## Looking for the right minimum direct gap among crystals of three elements

We have 8 crystals of three elements and want the one with a minimum direct gap of 4.333 eV, allowing 0.100 eV. The minimum direct gap is calculated with HSE03 in VASP 6.6.1 for one candidate at a time. The atomic positions and cell shapes were relaxed with PBEsol first.

The following table gives the known mean atomic mass for each candidate.

```
candidate,structure,mean atomic mass (u)
SnSiO4,P2,35.13
Ga2PN,Pmc2_1,46.11
GeSnO4,P2_1/c,42.56
MgZnSe2,P3m1,61.91
HfNiSi,half-Heusler,88.42
Al2AsP,R3m,39.96
Zr3TiSe8,Pmm2,79.44
Cs2SnCl6,Fm-3m,66.36
```

To choose the next candidate, we use a trend seen in earlier results for crystals of three elements: those with a higher mean atomic mass mostly have a smaller minimum direct gap. The first candidate is GeSnO4, and its minimum direct gap comes out as 2.630 eV. The result is below the target. We therefore pick a crystal with a lower mean atomic mass, SnSiO4 (35.13 u), and get 4.281 eV. This is within the tolerance, so this crystal is the one we were looking for.